Calculations with PBEsol+D3(BJ) in GPAW are run on one candidate at a time to find which of 11 crystals of two elements has a minimum direct gap of 1.883 eV, within 0.200 eV. Structures come from an earlier relaxation with r2SCAN. The table gives the known mean atomic mass for every candidate.

```
candidate  structure  mean atomic mass (u)
Ga2O3       P6_3/mmc                  37.5
CdO2            Pa-3                  48.1
LiH        rock salt                   4.0
In2O3         P3_121                  55.5
Ca3P2          P-3m1                  36.4
SiO2          P3_221                  20.0
ZnS         wurtzite                  48.7
GeSe2         C222_1                  76.9
AlN         P6_3/mmc                  20.5
Al2O3           R-3c                  20.4
MgS           P6_3mc                  28.2
```

In crystals of two elements, as earlier results show, a smaller minimum direct gap mostly accompanies a higher mean atomic mass. The search uses this as a guide.

The first candidate is Al2O3, with a minimum direct gap of 6.150 eV.

Above target. Next is GeSe2, whose mean atomic mass is higher, at 76.9 u. It returns 1.177 eV.

That is too low. The next candidate has a lower mean atomic mass: In2O3 (55.5 u), which gives 0.417 eV.

The rule of thumb fails for In2O3, whose result lies further from the target. The mean atomic mass is not the only factor. The search goes on. As the value is below the target, Ca3P2 is chosen next for its lower mean atomic mass of 36.4 u. It yields 1.900 eV.

That matches the target of 1.883 eV within the tolerance, so this is the crystal looked for, found after four runs.